Here we search 13 crystals that contain yttrium for a formation energy of −3.417 eV/atom, to within 0.100 eV/atom. Each candidate is calculated in turn with r2SCAN, using VASP.

Each candidate's mean nearest-neighbour distance is available from earlier work, summarised here:

| candidate | structure | mean nearest-neighbour distance (Å) |
|---|---|---|
| YScO3 | I4/mcm | 2.104 |
| Y2Sc2AlInP6 | P2/m | 2.698 |
| Lu2Y2SO5 | C2 | 2.230 |
| YScInN3 | I4mm | 2.275 |
| YPtBi | half-Heusler | 2.904 |
| YScN2 | Pmmn | 2.305 |
| YSc4N5 | I4/m | 2.230 |
| LaY2Cd3 | P-3m1 | 3.225 |
| Y3CrO6 | P-62m | 2.054 |
| YCrO3 | Pnma | 2.037 |
| LiYTi2O6 | Pmn2_1 | 1.932 |
| La3YO6 | Pm | 2.346 |
| YAlIn2N4 | I-4m2 | 2.165 |

Among crystals that contain yttrium, a larger mean nearest-neighbour distance has mostly gone with a higher formation energy in earlier results. That is used here to pick candidates.

First up is Y3CrO6, which gives −3.203 eV/atom. Above target. Next is YCrO3, chosen for its smaller mean nearest-neighbour distance (2.037 Å), and it gives −3.236 eV/atom. The result is above the target. Moving to a smaller mean nearest-neighbour distance, we try LiYTi2O6 (1.932 Å), which gives −3.389 eV/atom. This crystal meets the target, so the search is done.